## Searching crystals of two elements for a chosen density of states near the Fermi level

We look for a crystal among 10 crystals of two elements with a density of states near the Fermi level of 0.550 states/eV per atom, to within 0.030 states/eV per atom. Each candidate is calculated separately, using PBEsol in CP2K. The geometries used here come from an earlier relaxation with LDA. Each candidate's mean atomic mass is known in advance. The values are:

```json
[
  {"candidate": "IrMo", "structure": "WC type", "mean atomic mass (u)": 144},
  {"candidate": "Pd2Si", "structure": "P-62m", "mean atomic mass (u)": 80},
  {"candidate": "TiSi", "structure": "Pnma", "mean atomic mass (u)": 38},
  {"candidate": "NbAs2", "structure": "C2/m", "mean atomic mass (u)": 81},
  {"candidate": "HfSi", "structure": "Pnma", "mean atomic mass (u)": 103},
  {"candidate": "Hf5Nb3", "structure": "Pm", "mean atomic mass (u)": 146},
  {"candidate": "NbSi2", "structure": "P6_222", "mean atomic mass (u)": 50},
  {"candidate": "YB6", "structure": "Pm-3m", "mean atomic mass (u)": 22},
  {"candidate": "W2B", "structure": "I4/mcm", "mean atomic mass (u)": 126},
  {"candidate": "CaSn", "structure": "Cmcm", "mean atomic mass (u)": 79}
]
```

Among crystals of two elements, a higher mean atomic mass has mostly gone with a higher density of states near the Fermi level in earlier results, and the search uses this to choose the next candidate. The first candidate is HfSi, and its density of states near the Fermi level comes out as 0.214 states/eV per atom. The target lies above this result, so the search continues with Hf5Nb3, which has a higher mean atomic mass of 146 u. It yields 1.118 states/eV per atom. Fitting a straight line to the last two results places the target at a mean atomic mass of about 119 u. W2B, at 126 u, is the closest of those left, and its result is 0.558 states/eV per atom. This crystal therefore meets the target of 0.550 states/eV per atom, and the search is complete after three runs.